Which of 13 crystals that contain nitrogen has a bulk modulus of 78.1 GPa, within 7.0 GPa, is determined by calculating the bulk modulus of one candidate at a time with PET-MAD-S 1.6 in UPET 0.3.1. Values of volume per atom for the candidates, as obtained in earlier calculations, are collected below.

| candidate | structure | volume per atom (Å³) |
|---|---|---|
| Zr5TiN6 | C2/m | 11.78 |
| Zr2HfTa2N5 | R-3m | 11.44 |
| In3AsPN | P3m1 | 22.90 |
| Sc2InBN4 | P2/m | 12.86 |
| NbMo2N3 | P6_322 | 10.29 |
| AlGa4InN6 | P3m1 | 11.87 |
| Sc3Al2InN6 | P3m1 | 13.20 |
| YAl2InN4 | P3m1 | 13.53 |
| InTlPN | R3m | 21.14 |
| Al2PN | P-4m2 | 14.75 |
| Hf2Ti3NbN6 | C2/m | 10.50 |
| Nb2VCN2 | I4/mmm | 10.46 |
| Ta2Nb2P3N | C2 | 14.65 |

Within crystals that contain nitrogen, earlier results associate a larger volume per atom mostly with a lower bulk modulus, which guides the choice. The first candidate is Sc2InBN4, with a calculated bulk modulus of 107.3 GPa. With the value too high, the next choice is Ta2Nb2P3N, whose volume per atom of 14.65 Å³ is larger. The calculation gives 203.6 GPa. Contrary to expectation from the volume per atom, the result for Ta2Nb2P3N is further from the target. The search proceeds with the remaining candidates. As the result lies above the target, In3AsPN is chosen next for its larger volume per atom of 22.90 Å³. It yields 74.8 GPa. The result agrees with the target of 78.1 GPa within the tolerance, and this crystal is therefore the one that was sought.